Screening films with (110) faces that contain lithium by work function

The task is to find, among 9 films with (110) faces that contain lithium, one with a work function of 2.35 eV ± 0.10 eV. Candidates are calculated one by one with PBE in SIESTA. The candidates and their mean nearest-neighbour distances from earlier calculations are listed in the table.

<table>
<tr><th>candidate</th><th>crystal structure</th><th>film</th><th>mean nearest-neighbour distance (Å)</th></tr>
<tr><td>Li2GaPTe(110)</td><td>–</td><td>10 Å, Li at the surface</td><td>2.54</td></tr>
<tr><td>Li2AlAg(110)</td><td>F-43m</td><td>8.8 Å</td><td>2.67</td></tr>
<tr><td>LiGaAgPTe(110)</td><td>–</td><td>10 Å, Ag at the surface</td><td>2.56</td></tr>
<tr><td>LiGaCuPTe(110)</td><td>–</td><td>10 Å, Cu at the surface</td><td>2.50</td></tr>
<tr><td>NaLiGaPTe(110)</td><td>–</td><td>10 Å, Na at the surface</td><td>2.56</td></tr>
<tr><td>Li7Sn2(110)</td><td>Cmmm</td><td>11.9 Å</td><td>2.72</td></tr>
<tr><td>Li2LuIn(110)</td><td>Heusler</td><td>9.6 Å</td><td>2.92</td></tr>
<tr><td>Li(110)</td><td>fcc</td><td>6.1 Å</td><td>2.97</td></tr>
<tr><td>LiAg(110)</td><td>CsCl type</td><td>6.7 Å</td><td>2.69</td></tr>
</table>

In films with (110) faces that contain lithium, mean nearest-neighbour distance and work function mostly move in opposite directions, according to earlier results. So a larger mean nearest-neighbour distance points to a smaller work function. This guides the choice.

LiGaCuPTe(110) goes first and gives 4.90 eV.

Since this exceeds the target, the search moves to a larger mean nearest-neighbour distance. Li2LuIn(110) has 2.92 Å and gives 2.71 eV.

The result lies above the target. Next is Li(110), with a larger mean nearest-neighbour distance of 2.97 Å. It gives 2.35 eV.

This is the crystal that was sought. The search ends.